The search concerns 11 crystals that contain tin. The aim is to find one with a band gap of 0.46 eV ± 0.10 eV, calculating the candidates one at a time with PBEsol in SIESTA. The geometries come from an earlier relaxation with HSE06.

The candidates and their known mean atomic masses are listed here.

```
candidate        structure  mean atomic mass (u)
Na4TiZn2SnSe6S2         Cm                  58.0
BaCaSnO4            Cmc2_1                  51.4
CdAg2SnS4           Pmn2_1                  71.9
Cd2Ag4GeSnS8            Pm                  69.0
Sn2Pb3Se5             R-3m                 125.4
Na2ZnSnSe3S             Cm                  62.4
Sn2Pb3S5              R-3m                 101.9
SrSnO3                Pnma                  50.9
BaSrSnO4            Cmc2_1                  58.2
Si3Sn3N8                C2                  39.5
ZrSnS4               P-4m2                  56.4
```

The choice is guided by earlier results for crystals that contain tin. In these, a higher mean atomic mass mostly accompanies a smaller band gap.

The calculation for Sn2Pb3S5, the first candidate, yields 0.00 eV. The value lies below the target. Next comes CdAg2SnS4, which has a lower mean atomic mass, namely 71.9 u, and gives 0.42 eV. The search is complete. This crystal is the one that was looked for.